# Searching among crystals of space group R3m for a wanted minimum optical phonon frequency

Calculations with PET-OMat-S in UPET are used to identify which of 13 crystals of space group R3m reaches a minimum optical phonon frequency of 36 cm⁻¹, within 3 cm⁻¹, by taking the candidates one at a time. We already have the mean atomic mass for all candidates, and it is listed below.

```
candidate    mean atomic mass (u)
CuHgTeS                       106
TiWMoC2                        70
InAlN2                         42
SiGePbC                        80
AlSbP2                         53
Nb4CrCN4                       49
Al2Cu2Ag                       58
TiVSi                          42
LiAlSe2                        48
Al5As4P                        47
LiAlS2                         25
AlIn3Sb3As                    101
Al3In2SbAs4                    73
```

Earlier results for crystals of space group R3m show that those with a higher mean atomic mass mostly have a lower minimum optical phonon frequency. This trend guides the choice of which candidate to try next.

We start with InAlN2, for which the calculation gives 144 cm⁻¹. That result is too high, so a crystal with a higher mean atomic mass comes next: CuHgTeS, whose mean atomic mass is 106 u. It gives 24 cm⁻¹. The linear estimate based on the two most recent results is a mean atomic mass of about 100 u. AlIn3Sb3As comes closest among the remaining crystals, at 101 u, and gives 36 cm⁻¹. Because this result meets the target of 36 cm⁻¹ within the tolerance, this crystal is the one the search was after.